The elastic constant C12 of Ir (fcc) should come to 300 GPa, within 3 GPa. The question is which pressure achieves this. Runs with PBEsol in VASP 6.6.1 are used to find out. Settings are fixed in advance. They are 0, 4, 8 and 12 GPa, and runs are possible at these only.

First run: at 0 GPa, the value is 260 GPa. The first run used the setting at one end of the range. Its value was too low. Only settings on one side remain. The next run uses 4 GPa. It gives 276 GPa. The target is still ahead in the same direction. The next setting is 8 GPa. It yields 293 GPa. Right direction, too small a step. The search continues at 12 GPa. It gives 309 GPa. No available setting reaches 300 GPa within the tolerance. The target lies between the results of 8 GPa and 12 GPa, which are neighbours. Of these, 8 GPa is closer, at 293 GPa. The line joining the two results meets the target at about 9.8 GPa.